Goal: find the biaxial strain in the (001) plane that brings the in-plane stress of ZrHfTiN3 (Imm2) to 7.899 GPa within 0.800 GPa, using rev-vdW-DF2 calculations in CP2K. For this check, calculations are possible at -1.5, -0.75, +0.75 and +1.5 % only, and I cannot add intermediate settings.

Starting point: +0.75 %, with a result of 3.819 GPa.

It is known that more stretching needs more tensile stress. The value I have is too low, so I stepped to +1.5 % on the appropriate side and obtained 7.464 GPa. This value is acceptable, and I stopped the search.